Which of 9 crystals that contain lithium reaches a maximum zone-centre phonon frequency without LO shift of 294.2 cm⁻¹, within 10.0 cm⁻¹? We compute candidates one by one using PET-OMat-S in UPET 0.3.1. The table lists the bulk modulus of every candidate, taken from earlier calculations.

| candidate | structure | bulk modulus (GPa) |
|---|---|---|
| Li2BiSbS6 | R-3 | 21.76 |
| Li4LaNbN4 | P2/m | 95.79 |
| Li3Ni3RuO8 | R-3m | 88.18 |
| LiMg10Pb | P-62m | 31.65 |
| Li2Pt | P6/mmm | 67.78 |
| LiNiSe2S2 | P2/m | 51.50 |
| Li4BrCl3 | R-3m | 29.40 |
| Na3Li2Cl5 | C2/m | 25.52 |
| LiCdCu6 | P4/mmm | 101.77 |

The choice follows a trend from earlier results: in crystals that contain lithium, the bulk modulus and maximum zone-centre phonon frequency without LO shift mostly rise together, so a higher bulk modulus points to a higher maximum zone-centre phonon frequency without LO shift.

LiNiSe2S2 goes first, with a maximum zone-centre phonon frequency without LO shift of 442.5 cm⁻¹. Too high. We pick Li2BiSbS6 with a lower bulk modulus of 21.76 GPa and obtain 299.1 cm⁻¹. This crystal is the one the search looks for, so it stops here.